**Adjusting share of Zr replaced by Ta to reach a set formation energy for Zr3Au (Pm-3n)**

This report covers a search for the share of Zr replaced by Ta that gives Zr3Au (Pm-3n) a formation energy of -0.2270 eV/atom within 0.0200 eV/atom, based on PET-MAD-S 1.6 calculations in UPET. Only 0, 33.3, 66.7, 83.3 and 100 % are available as settings for the runs.

Starting at 100 %, the result is -0.0400 eV/atom. Setting 66.7 % was chosen next. The first run, at the end of the available range, had given a value above the target, which leaves only settings on one side. The run with 66.7 % gives -0.1293 eV/atom. A straight line through the last two runs reaches the target at about 30 %. The nearest available setting, 33.3 %, gives -0.2353 eV/atom. The search ends here, since the result is close enough to the target. Total: three runs.